Looking for a target surface energy among films with (11-20) faces

Goal: among 10 films with (11-20) faces, find one whose surface energy is 1.1 J/m², allowing 0.1 J/m² either way. We run PBEsol in VASP for one candidate at a time.

We start from the mean nearest-neighbour distance of the candidates, which earlier calculations have already provided.

```
candidate        crystal structure    film  mean nearest-neighbour distance (Å)
GaIn2Sb3(11-20)               P3m1   6.8 Å                                2.738
Al2CO(11-20)                 P-6m2   8.6 Å                                1.935
Al2Ni(11-20)                 P-3m1   8.3 Å                                2.396
SnGeSiC(11-20)                P3m1   3.7 Å                                1.992
MgHgO2(11-20)                 P3m1   5.1 Å                                1.954
ZnHg4Te5(11-20)                R3m   6.8 Å                                2.721
NbWC(11-20)                   P3m1   6.2 Å                                2.080
AlSb(11-20)               wurtzite  13.1 Å                                2.652
Mg4SiGe(11-20)                R-3m   9.0 Å                                2.700
Al4Ag3(11-20)                  R3m   4.4 Å                                2.594
```

For films with (11-20) faces, earlier results suggest that the mean nearest-neighbour distance and the surface energy tend to move in opposite directions: a larger mean nearest-neighbour distance mostly means a lower surface energy. That guides which candidate to try.

The first candidate, NbWC(11-20), gives 3.7 J/m².

The result is above the target, so we move to a larger mean nearest-neighbour distance and try GaIn2Sb3(11-20), at 2.738 Å. It gives 0.5 J/m².

A linear estimate based on the last two results lands at a mean nearest-neighbour distance of about 2.615 Å. The nearest remaining candidate, Al4Ag3(11-20) (2.594 Å), gives 1.1 J/m².

So this crystal matches within the tolerance, and the search stops here.